Search over biaxial strain in the (001) plane for Co2Pt4Ge3 (Amm2). Target strain normal to the plane: -0.765 % within 0.100 %. Each run is a PBE calculation in CP2K 2026.2. Calculations can be done for -1, -0.5, +0.5 and +1 % and for no other settings.

First setting -1 %. The value comes out as 1.466 %. A crystal that is stretched in a plane usually gets thinner across it. The value so far is too high. So -0.5 % is tried next. It gives 0.717 %.

Drawing a straight line through the two latest runs points to about +0.49 %. So the next run is at +0.5 %, which gives -0.710 %. This lies within the tolerance. The search ends.

Below is the full list of runs, kept in the order they were made.

\begin{tabular}{lr}
\hline
strain (\%) & normal strain (\%) \\
\hline
-1 & 1.466 \\
-0.5 & 0.717 \\
0.5 & -0.710 \\
\hline
\end{tabular}